Target: a maximum zone-centre phonon frequency without LO shift of 875.3 cm⁻¹, within 20.0 cm⁻¹. Candidates: 11 crystals that contain oxygen. Each is calculated in turn with rev-vdW-DF2 in Quantum ESPRESSO 7.5. The mean atomic mass of each candidate is already known:

```
candidate,structure,mean atomic mass (u)
SrO,P4/nmm,51.81
PbO,Pmn2_1,111.60
LiAsO2,P4mm,28.46
LiBiO2,P4mm,61.98
WSeO,P-6m2,92.94
P2O3,Fd-3m,21.99
ZrO2,fluorite,41.07
ZnSnO2,P4mm,54.02
PbO,P4/nmm,111.60
CdO,rock salt,64.20
NbBO4,Cmmm,27.95
```

For crystals that contain oxygen, earlier results indicate that the maximum zone-centre phonon frequency without LO shift is mostly lower where the mean atomic mass is higher. The search uses this to decide which candidate to try. The first candidate is ZnSnO2. Its maximum zone-centre phonon frequency without LO shift is 516.7 cm⁻¹. Too low. Next is a crystal with a lower mean atomic mass, P2O3 at 21.99 u. Result: 869.0 cm⁻¹. This is the one that was looked for, with the target of 875.3 cm⁻¹ met.